## Adjusting biaxial strain in the (001) plane to reach a target volume per atom in GaP (zinc blende)

Target for this search: a volume per atom of 20.39 Å³ for GaP (zinc blende), within 0.03 Å³, set by choosing the biaxial strain in the (001) plane. The runs are done with rSCAN in GPAW. For now, the runs are limited to the settings -0.75, 0, +0.75 and +1.5 %.

Starting at 0 %, the calculation gives 20.55 Å³. Our value at this stage is too high, and stretching a crystal usually gives it more volume. The next setting is therefore −0.75 %, with a result of 20.38 Å³. That is close enough to 20.39 Å³, and the search stops after two runs. By interpolation, the value would be exactly 20.39 Å³ at about −0.706 %.